Search among crystals that contain carbon for a given band gap

Search among 11 crystals that contain carbon for a band gap of 1.7 eV, within 0.1 eV. Each candidate is calculated separately with HSEsol, using the unnamed code. The geometries come from an earlier relaxation with PBEsol. The mean atomic mass is already known for each candidate and is listed below.

| candidate | mean atomic mass (u) |
|---|---|
| ZrSiC2 (P6_3mc) | 35.83 |
| TiTaWC3 (Imm2) | 74.78 |
| VGaC2 (Cm) | 36.17 |
| HfSiC2 (P6_3mc) | 57.65 |
| Si5SnC6 (P3m1) | 27.60 |
| Sn3CO8 (R3m) | 41.34 |
| NbBC2 (P6_3mc) | 31.93 |
| Tl4TeC2S (R3m) | 125.15 |
| Ti3CO8 (R3m) | 23.63 |
| TiSiC2 (P6_3mc) | 24.99 |
| Tl8Te2SeC4S (R3m) | 128.08 |

For crystals that contain carbon, earlier results indicate that the band gap is mostly smaller where the mean atomic mass is higher. The choice of candidates follows this trend.

1. Tl8Te2SeC4S is calculated first and gives 0.0 eV.
2. To raise the result, HfSiC2 is taken next, with a lower mean atomic mass of 57.65 u. It gives 1.6 eV.

This crystal meets the target 1.7 eV within the tolerance, so it is the one sought. The search ends after two runs.